## Finding the pressure at which ZrRuBi (P-62m) reaches a target density

The goal is a density of 11.56 g/cm³ for ZrRuBi (P-62m), within 0.03 g/cm³, by adjusting the pressure. The runs below were done with PBEsol in VASP. Only the following settings can be run: 0, 2, 4, 6 and 8 GPa.

I started at 0 GPa, which gives 11.29 g/cm³. So far the result is too low, and because pressure raises the density, the search moves to 4 GPa. That run gives 11.56 g/cm³. So 4 GPa does the job, giving 11.56 g/cm³. That took two runs altogether.